The goal is a band gap of 3.365 eV for BeSe (zinc blende), give or take 0.010 eV. The question is what biaxial strain in the (001) plane gets there. We use HSE06@PBE calculations in GPAW to find out. These calculations start from structures that were already relaxed with PBEsol. Runs were possible at a fixed set of settings only. These were -2.25, -1.5, -0.75 and 0 %.

At 0 %, the calculation gives 3.439 eV. A value that is too high at an end of the range leaves just one direction to go. So the search moves to -1.5 %. This run gives 3.278 eV. A straight line through the last two runs hits the target at about -0.69 %. The nearest available setting is -0.75 %. It gives 3.360 eV. That meets the target of 3.365 eV, so the search is over.